SevenNet-l3i5+D3(BJ) calculations in SevenNet are used to identify, among 13 crystals of three elements, a crystal whose elastic constant C13 equals 50.4 GPa within 3.0 GPa. One candidate is calculated at a time. Values of the mean nearest-neighbour distance from earlier calculations are given below for all candidates.

| candidate | mean nearest-neighbour distance (Å) |
|---|---|
| TiSi4C5 (R3m) | 1.89 |
| Mg2GeO4 (P-3m1) | 1.86 |
| LuYO3 (R-3c) | 2.18 |
| BaZrO3 (I4/mcm) | 2.27 |
| ScAl5N6 (R3) | 1.90 |
| MgHgSe2 (P6_3mc) | 2.61 |
| Li8GeO6 (R-3) | 1.91 |
| Li3AgBr4 (R-3m) | 2.73 |
| ZnHgS2 (P3m1) | 2.39 |
| Cs3CdCl5 (I4/mcm) | 2.93 |
| RbTlO (P4/nmm) | 2.38 |
| CaMg2Sb2 (P-3m1) | 2.91 |
| Mo4SeS7 (P3m1) | 2.41 |

In previous results for crystals of three elements, the mean nearest-neighbour distance and the elastic constant C13 tend to move in opposite directions, so a larger mean nearest-neighbour distance is taken to indicate a lower elastic constant C13 when candidates are selected.

The search begins with ZnHgS2, for which an elastic constant C13 of 45.9 GPa is calculated.

The result lies below the target, and the next candidate is therefore RbTlO, whose mean nearest-neighbour distance is smaller at 2.38 Å. A value of 9.4 GPa is obtained.

The result for RbTlO moves away from the target, contrary to the rule of thumb, indicating that mean nearest-neighbour distance alone does not determine the outcome. The search is continued. A smaller mean nearest-neighbour distance is sought next because the value is too low, and Li8GeO6, with a mean nearest-neighbour distance of 1.91 Å, gives 51.5 GPa.

With this value, the target of 50.4 GPa is reached, and this crystal was taken as the answer after three runs.